The task is to pick out, from 11 crystals of four elements, a crystal whose mean nearest-neighbour distance is 2.46 Å within 0.03 Å. Each candidate is calculated in turn with SevenNet-0, using SevenNet. We already know the mean atomic mass of all the candidates. They are listed here:

\begin{tabular}{lrr}
\hline
candidate & structure & mean atomic mass (u) \\
\hline
Sr2Zr2Se3O3 & Pmmm & 64.26 \\
MgHg3SeS3 & Pm & 100.15 \\
Hf2Ni2SiPb & P-4m2 & 118.28 \\
ScInCd2O5 & P6\_3/mmc & 51.62 \\
HfVCN & I-4m2 & 63.86 \\
CaSiSnO5 & C2/c & 33.36 \\
NiPd2IrGe2 & P2\_1/m & 101.50 \\
Sr2ZrTiO6 & I4/m & 41.03 \\
La2MgTiO6 & P2\_1/c & 44.60 \\
NaLaZr2O6 & Fm-3m & 44.03 \\
Zn4SiSnO8 & I-4 & 38.31 \\
\hline
\end{tabular}

What helps here is that, for crystals of four elements, earlier results show a higher mean atomic mass mostly going with a larger mean nearest-neighbour distance. I picked candidates on that basis.

The first candidate was NaLaZr2O6, with a mean nearest-neighbour distance of 2.26 Å.

Too low, so the search moved to a higher mean atomic mass. The next candidate, Sr2Zr2Se3O3 with 64.26 u, gave 2.48 Å.

Since that is close enough to 2.46 Å, this crystal is the one the search was meant to find, and the search ends after two runs.